Finding a target formation energy among crystals of four elements

Using PBEsol in VASP, we calculate the formation energy of 11 crystals of four elements one by one until a value of -2.43 eV/atom, within 0.09 eV/atom, is found.

As a starting point, earlier calculations supply the mean nearest-neighbour distance of each candidate, summarised below.

```
candidate    structure  mean nearest-neighbour distance (Å)
Zr3Hf2Ti3N8       P2/m                                 2.17
AlGa4As2P3          Cm                                 2.38
MnFe2Ni2Pd          Cm                                 2.47
Ca2LaRuO6         C2/m                                 2.07
LiZr2BiO6           R3                                 2.09
AlCuSn2O6         Pmm2                                 2.01
TiNbV2N4          P3m1                                 1.98
Mg4TeSeS2          R3m                                 2.51
YSc2Ga2N5         R-3m                                 2.21
HfTaSiC            R3m                                 2.33
AlGa6P4N3          R3m                                 2.10
```

We know from earlier results that, within crystals of four elements, a larger mean nearest-neighbour distance usually comes with a higher formation energy, and we let this guide the choice.

The first candidate is Zr3Hf2Ti3N8. Its formation energy is -1.93 eV/atom.

Too high. Following the rule of thumb, we move to a smaller mean nearest-neighbour distance and calculate Ca2LaRuO6 (2.07 Å), which gives -2.45 eV/atom.

With this value inside the tolerance, the search is complete after two runs, and this crystal is the one sought.